### Thickness of a film with (100) faces required for a given mean nearest-neighbour distance in TaW (Cmmm)

Calculations (PBE, VASP) are used to find at which thickness of a film with (100) faces the mean nearest-neighbour distance of TaW (Cmmm) equals 2.663 Å, to within 0.003 Å. Only the settings 6.5, 8.1, 9.7 and 11.3 Å are available for calculation.

At 8.1 Å, 2.692 Å is obtained. Above target. To learn the direction, 6.5 Å is tried next: 2.664 Å. The result lies within the tolerance of the target, so the search was ended after two runs.